### Finding the biaxial strain in its plane that gives SnS2 (single layer) a target mean nearest-neighbour distance

The task is to find the biaxial strain in its plane that puts the mean nearest-neighbour distance of SnS2 (single layer) at 2.5985 Å, with a tolerance of 0.0020 Å. We calculate with PBEsol, using SIESTA. The available settings are 0, +0.75, +1.5 and +3 %. There are no runs at any other setting.

The first calculation, at 0 %, yields 2.5953 Å. We know that stretching a crystal usually moves its atoms apart. With the current value too low, that points to +1.5 %, and the run there gives 2.6109 Å. Since the target lies between the values at 0 % and +1.5 %, we pick +0.75 % from that range. Result: 2.6030 Å. So the target of 2.5985 Å is bracketed by the neighbours 0 % and +0.75 %, yet both fall outside the tolerance. That ends the search with no setting found. 0 % is closest, giving 2.5953 Å. On a straight line between the two, the target would sit at about +0.31 %.